Our question: among 9 crystals of space group P-43m, which one has a minimum direct gap of 1.52 eV, to within 0.05 eV? Each candidate is calculated separately with PBEsol in VASP. The geometry of each crystal comes from an earlier relaxation with PBE, a separate method. For every candidate, the mean atomic mass is already known. The table lists it.

| candidate | mean atomic mass (u) |
|---|---|
| MgZn3O4 | 35.6 |
| Li4Zn4AsP3 | 38.1 |
| MgCd3O4 | 53.2 |
| Mg4Cu4AsP3 | 43.3 |
| Al3GaP4 | 34.3 |
| Ga3InP4 | 56.0 |
| Na4Zn4AsP3 | 43.4 |
| NaLi4Ag3S4 | 41.9 |
| ScAl3N4 | 22.7 |

A useful pattern from earlier results: among crystals of space group P-43m, a higher mean atomic mass mostly comes with a smaller minimum direct gap. We will use this as a guide.

Our first calculation is for MgCd3O4, with a result of 0.39 eV. We are below the target, so we go to NaLi4Ag3S4, whose mean atomic mass of 41.9 u is lower. This gives 0.95 eV. A linear estimate from the last two results suggests a mean atomic mass of about 30.4 u. Among the crystals still left, Al3GaP4 is nearest, at 34.3 u. Its result is 1.54 eV. This crystal matches the target closely enough, and the search is complete.